The pressure at which MgO (rock salt) reaches a target mean nearest-neighbour distance

Which pressure gives MgO (rock salt) a mean nearest-neighbour distance of 2.07 Å, within 0.01 Å? We address this with PBE+D3(BJ) calculations in CP2K. Calculations are available only at 0, 3, 6 and 12 GPa.

The initial setting is 0 GPa. It yields 2.12 Å. The result to date is too high. The next step follows from the fact that pressure usually brings the atoms closer together. Setting 3 GPa gives 2.11 Å. A straight line through the last two runs reaches the target near 15.0 GPa. The nearest available setting is 12 GPa. It gives 2.07 Å. It matches 2.07 Å within the tolerance. The search ends after three runs.